The aim is to find, among 13 films that contain selenium, one with an electron affinity of 2.98 eV (tolerance 0.05 eV). Candidates are calculated one by one using revTPSS in VASP 6.6.1. Geometry relaxation was done separately with r2SCAN, and the resulting structures were used as they stood.

Values of band gap from earlier calculations are listed for every candidate below.

| candidate | crystal structure | film | band gap (eV) |
|---|---|---|---|
| MgSe(11-20) | wurtzite | 4.2 Å | 3.48 |
| MgCd2Te2Se(11-20) | P3m1 | 8.9 Å | 1.95 |
| Cd2SeS(100) | Pmn2_1 | 4.3 Å | 2.20 |
| Sn3Te2Se(11-20) | P-3m1 | 4.4 Å | 1.08 |
| Mg3SnPb2Se6(010) | C2/m | 18.5 Å | 0.49 |
| Cd3Se2S(010) | Cmc2_1 | 11.0 Å | 1.43 |
| SnPb2Se3(11-20) | P-3m1 | 4.3 Å | 1.39 |
| SnPb2Te2Se(100) | Imm2 | 8.9 Å | 0.59 |
| Pb3Se2S(001) | Immm | 19.2 Å | 0.31 |
| CdSe(11-20) | wurtzite | 4.3 Å | 2.36 |
| Pb5SeS4(100) | C2/m | 12.3 Å | 1.08 |
| Mg4Se3S(11-20) | P-6m2 | 11.1 Å | 2.55 |
| Sn3TeSe2(11-20) | P-3m1 | 4.4 Å | 1.16 |

Earlier results for films that contain selenium show that those with a larger band gap mostly have a smaller electron affinity, and this guided the choice of candidates.

1. The first candidate is CdSe(11-20), with an electron affinity of 3.61 eV.
2. Too high. Moving to a larger band gap, the search takes MgSe(11-20), at 3.48 eV, which returns 2.99 eV.

That matches 2.98 eV closely enough, so the search stops after two runs.